A target density among crystals of two elements

We search 14 crystals of two elements for one with a density of 6.36 g/cm³, within 0.20 g/cm³. One candidate at a time is calculated with PBE in VASP. For every candidate, the mean atomic mass is already known. It is listed in the table below.

\begin{tabular}{lr}
\hline
candidate & mean atomic mass (u) \\
\hline
NbP (Imm2) & 61.94 \\
NbI7 (Im-3m) & 122.65 \\
Pr2B (P4/nmm) & 97.54 \\
Mn3O (Cu3Au type) & 45.20 \\
Ge2N (P4\_2/nmc) & 53.09 \\
AlCo (WC type) & 42.96 \\
B2Se (Pmna) & 33.53 \\
Na3F2 (R-3m) & 21.39 \\
Hg3P2 (P6/mmm) & 132.74 \\
Be5Te2 (P4/mmm) & 42.89 \\
TiH4 (Cmmm) & 10.38 \\
InAs (Pmma) & 94.87 \\
Be3S2 (Imm2) & 18.23 \\
Na2B (P4/mmm) & 18.93 \\
\hline
\end{tabular}

Among crystals of two elements, a higher mean atomic mass mostly goes with a higher density, as earlier results show. We use this to choose among the candidates. Candidate 1 is TiH4, with a calculated density of 2.55 g/cm³. The result is below the target. The next choice is a crystal with a higher mean atomic mass: InAs, at 94.87 u. It gives 6.76 g/cm³. To lower the result, we choose a lower mean atomic mass. The candidate NbP (61.94 u) gives 6.43 g/cm³. The value is within the tolerance. This crystal is therefore the one sought, and the search ends after three runs.